Calculations with r2SCAN in VASP 6.6.1 are used to find a biaxial strain in the (010) plane for Zn2CdHgS4 (Cm). At that setting, the density should equal 5.27 g/cm³ within 0.01 g/cm³. The choice of setting is limited. A run can be made at -3.6, -2.4, -1.2 and 0 % only.

The first run, at -1.2 %, gives 5.33 g/cm³.
So far the result is too high. It is known that stretching a crystal usually lowers its density. The search therefore moves to 0 %. The value there is 5.27 g/cm³.
This is within the tolerance. No further run is needed.